Target: a minimum direct gap of 3.61 eV ± 0.05 eV. Candidates: 10 crystals that contain arsenic. Method: SCAN, GPAW, one candidate per run. Before these calculations, all structures were relaxed with PBEsol.

The mean atomic mass of each candidate is already known and is listed below.

| candidate | mean atomic mass (u) |
|---|---|
| GaInAsP (P3m1) | 72.61 |
| KZnAs (P6_3/mmc) | 59.80 |
| Ga3AsP2 (Imm2) | 57.67 |
| BAs (zinc blende) | 42.87 |
| Al3SbAs2 (P3m1) | 58.76 |
| AlGa2As2P (P3m1) | 57.87 |
| Al2GaAs3 (P3m1) | 58.08 |
| AlGa3As2P2 (P3m1) | 55.99 |
| Al2InSbAs2 (P3m1) | 73.40 |
| Al2SbAs (P3m1) | 62.66 |

Within crystals that contain arsenic, the mean atomic mass and the minimum direct gap have so far tended to move in opposite directions, those with a higher mean atomic mass mostly having a smaller minimum direct gap. This informs the selection.

AlGa2As2P is calculated first, giving a minimum direct gap of 1.37 eV.

The result falls short of the target. The next candidate therefore has a lower mean atomic mass: BAs (42.87 u), which gives 3.59 eV.

This crystal is therefore the one sought, and no further candidates are examined.